This section asks which of 8 crystals that contain iron reaches a net spin moment per atom of 1.792 μB, to within 0.040 μB. Candidates are calculated one by one with r2SCAN+rVV10 in the unnamed code. The structures were not relaxed at the level used here. They were relaxed beforehand with PBEsol.

The table below lists the density of states near the Fermi level for each candidate. The values come from earlier calculations.

| candidate | structure | DOS within 0.2 eV of the Fermi level (states/eV per atom) |
|---|---|---|
| GdFe5 | P6/mmm | 0.83 |
| CaFeSO | P6_3mc | 0.44 |
| FeMoSi2 | P2_1 | 0.55 |
| MnFe4Pd5 | P2/m | 0.58 |
| BiFeO3 | R3m | 0.35 |
| FeNi | P4/mmm | 0.55 |
| MnFe4Ni5 | P2/m | 0.56 |
| BiFeO3 | cubic perovskite | 0.39 |

Within crystals that contain iron, earlier results show a trend. Those whose density of states near the Fermi level is higher mostly have a net spin moment per atom that is larger. This trend guides which candidate is taken next. BiFeO3 (R3m) is calculated first. The result is 0.870 μB. A result that is too low calls for a higher density of states near the Fermi level. The candidate FeMoSi2 has 0.55 states/eV per atom. It yields 0.450 μB. The rule of thumb fails for FeMoSi2, whose result moved away from the target. The density of states near the Fermi level does not determine everything. Being below the target, this calls for a candidate with a higher density of states near the Fermi level. GdFe5, at 0.83 states/eV per atom, gives 3.083 μB. Since the result lies above the target, a crystal with a lower density of states near the Fermi level is taken next: MnFe4Pd5, at 0.58 states/eV per atom, which gives 1.813 μB. This value is within the tolerance. The search thus ends after four runs with this crystal.